**HfNi4Sn (F-43m): setting the in-plane stress by biaxial strain in the (001) plane**

For HfNi4Sn (F-43m), we search for the biaxial strain in the (001) plane that gives an in-plane stress of 2.252 GPa, with a tolerance of 0.400 GPa. The calculations use PET-OMAD-S in UPET. The available settings are -2, -1, +1 and +2 %. Nothing in between can be computed.

We start at +2 % and get 3.913 GPa. It helps to remember that more stretching needs more tensile stress. Our value is too high, so +1 % is the next setting on the right side, and it gives 2.012 GPa. That falls within the tolerance, so the search is finished. For the record, interpolation between runs gives about +1.13 % for exactly 2.252 GPa.